Finding the pressure at which Ag4Bi (Ccce) reaches a set mean nearest-neighbour distance

At which pressure does the mean nearest-neighbour distance of Ag4Bi (Ccce) reach 2.8306 Å, within 0.0008 Å? I answer this with r2SCAN calculations in VASP. The workflow only runs at a fixed set of settings, so I can choose among 0, 0.5, 1 and 1.5 GPa and no other values.

My first run is at 0 GPa and gives 2.8459 Å.

So far the result has been too high. Pressure usually brings the atoms closer together, which is why I chose 1 GPa for the next run. The result was 2.8354 Å.

The straight line through the last two results crosses the target at about 1.46 GPa. At the nearest setting, 1.5 GPa, I get 2.8305 Å.

At 1.5 GPa, the result is 2.8305 Å, which meets the target. The search took three runs.